The lattice parameter c of Si5Sn2C (Cmm2) is to be brought to 5.5082 Å, within 0.0050 Å, by choosing the pressure. Each run is a PBE+D3 calculation in CP2K. Calculations can only be run at the following settings: 0, 1, 2, 3 and 4 GPa.

A first calculation at 0 GPa yields 5.5758 Å. The value so far is too high. Since pressure usually shortens the lattice parameters, the next setting to try is 1 GPa, which gives 5.5522 Å.

A straight line through the last two runs reaches the target at about 2.9 GPa. The nearest available setting is 3 GPa, which gives 5.5091 Å. That is close enough to the target, so we stop here.